**Matching a target minimum direct gap within a set of crystals that contain arsenic**

Which of 11 crystals that contain arsenic has a minimum direct gap of 0.285 eV, within 0.030 eV? We calculate the minimum direct gap with PBE+D3(BJ) in SIESTA, one candidate at a time. The atomic positions and cells were first relaxed with PBEsol. Known in advance: the mean atomic mass of each candidate. Here it is:

| candidate | mean atomic mass (u) |
|---|---|
| Na3AsSe4 (P-42_1c) | 57 |
| Al3SbAsP (Cm) | 51 |
| AlGa2As3 (Cm) | 65 |
| GaAlAs2 (P3m1) | 62 |
| In2AsP (Pmm2) | 84 |
| B3SbAsP (Cm) | 43 |
| AlGa3In2As6 (Cm) | 76 |
| Al2GaIn2As5 (R3m) | 73 |
| Ga5As2P3 (R3m) | 59 |
| AlGa2AsP2 (I-4m2) | 51 |
| AlBAs2 (R3m) | 47 |

For crystals that contain arsenic, a higher mean atomic mass mostly means a smaller minimum direct gap. We use this to choose the next candidate.

The search begins with AlGa2As3, which gives 0.888 eV. Since the result is too high, we choose a crystal with a higher mean atomic mass. This is In2AsP, at 84 u. Its result is 0.276 eV. So this is the crystal we were looking for.